The search covers 12 crystals that contain calcium and seeks a static permittivity of 12.79, within 0.70. Each step is one r2SCAN+D3(BJ)-ATM calculation in the unnamed code. Earlier calculations give the minimum direct gap of each candidate:

```
candidate,minimum direct gap (eV)
Ca2PH3O6 (P-62m),2.03
Ca2H3NO6 (P-62m),3.91
CaInAsO (P6_3mc),1.34
Ca2AsH3O6 (P-62m),1.56
CaAlAsO (P6_3mc),3.02
CaZnC2O6 (R-3),5.72
CaCO3 (R-3c),5.92
CaSe (rock salt),3.44
CaC2 (C2/m),3.09
CaAlNO (Pmc2_1),2.83
Ca4Bi2O (I4/mmm),1.46
CaO (rock salt),4.57
```

For crystals that contain calcium, a larger minimum direct gap has mostly gone with a lower static permittivity in earlier results, and the choice follows this.

First candidate: Ca4Bi2O, with 25.70.

Too high, so next a crystal with a larger minimum direct gap: CaO, at 4.57 eV. It gives 13.67.

The value exceeds the target, so the choice moves to a larger minimum direct gap. CaZnC2O6 (5.72 eV) gives 9.27.

All three runs are done, and none gives the wanted crystal. By the search rule and the results, its minimum direct gap should be between 4.57 eV and 5.72 eV, but no untried candidate falls there. The closest result was 13.67, for CaO.